Searching among films that contain indium for a given ionisation energy

Which of 15 films that contain indium has an ionisation energy of 5.23 eV, to within 0.07 eV? The ionisation energy is calculated with PBEsol in Quantum ESPRESSO 7.5, one candidate at a time.

We begin with the band gap of each candidate, known from previous calculations and set out below.

```
candidate           crystal structure    film  band gap (eV)
In2CS(11-20)                      R3m   5.7 Å          0.423
Ga2In2As3P(010)                    Cm  10.3 Å          0.775
Ga3In2As3P2(010)                 Imm2   8.1 Å          0.796
In3SbP2(11-20)                   P3m1   6.5 Å          0.425
Ga2In2SbAs3(11-20)                R3m   8.5 Å          0.919
AlInCu2O4(010)                   C2/m   6.1 Å          0.484
AlGaIn2P4(010)                     Cm   4.0 Å          1.930
AlGa2InP4(010)                     Cm   7.8 Å          1.668
InP(10-10)                   wurtzite   7.2 Å          1.172
InBP2(11-20)                      R3m   5.4 Å          0.192
Ga2In3As2P3(010)                 Imm2   8.2 Å          0.839
Ga3In2As4P(100)                 I-4m2   4.1 Å          1.210
AlGaInP3(11-20)                  P3m1   5.9 Å          0.510
Sc4InN5(010)                     Immm   6.8 Å          0.658
Mg4InSb(11-20)                   R-3m   4.8 Å          0.332
```

For films that contain indium, earlier results indicate that the ionisation energy is mostly higher where the band gap is larger. We let this steer the search.

The first candidate is Ga2In3As2P3(010), whose ionisation energy comes out at 4.92 eV.

The result is below the target. The next candidate should have a larger band gap, and InP(10-10), at 1.172 eV, gives 5.20 eV.

This crystal is therefore the one we wanted, found after two runs.